Target: a maximum zone-centre phonon frequency without LO shift of 823.7 cm⁻¹, within 20.0 cm⁻¹. Candidates: 11 crystals that contain indium. Method: HSE06 in the unnamed code, one crystal per run.

The bulk moduli of the candidates, known from earlier calculations, are as follows:

```
candidate     structure  bulk modulus (GPa)
In2Rh            P4/mmm                 109
InMoO4             Cmmm                 213
InMo3            P4/mmm                 176
InCuSn     half-Heusler                  64
InNi3            I4/mmm                 166
In5Ag            P4/mmm                  43
In3BN4            P-43m                 183
La3InO            Pm-3m                  71
BaIn2AuGe          I4mm                  53
In2Co            P4/mmm                 103
InSb2BrO4        P4/mmm                  83
```

Among crystals that contain indium, a higher bulk modulus has mostly gone with a higher maximum zone-centre phonon frequency without LO shift in earlier results, and this guides which candidate to try next. Starting with BaIn2AuGe, we obtain 180.2 cm⁻¹. Since the value is too low, the next choice is InMoO4, whose bulk modulus of 213 GPa is higher. It yields 820.8 cm⁻¹. This crystal meets the target of 823.7 cm⁻¹ within the tolerance, so it is the one we were looking for, found after two runs.